The aim is to find the volume per atom at which the pressure of Cu (fcc) reaches 6.4 GPa, within 2.0 GPa, using HSE06 calculations in the unnamed code. Runs are possible only at the following settings: 11.338, 11.81, 11.954, 11.956, 12.01 and 12.047 Å³.

The search begins at 12.047 Å³, which gives -1.0 GPa.
The value so far is too low. Because a smaller volume means a higher pressure, the next run uses 12.01 Å³, which gives -0.2 GPa.
From the last two runs, a straight line puts the target at about 11.705 Å³. Closest to that is 11.81 Å³, with a result of 1.6 GPa.
Following a linear estimate from the last two results, the target lies near 11.277 Å³, so the next run is at 11.338 Å³. It gives 9.1 GPa.
At this point the search stops with no setting inside the tolerance. For the neighbours 11.338 Å³ and 11.81 Å³ the results enclose 6.4 GPa, and the nearer one is 11.338 Å³, with 9.1 GPa. Drawing a straight line between the two results gives about 11.508 Å³ for the target.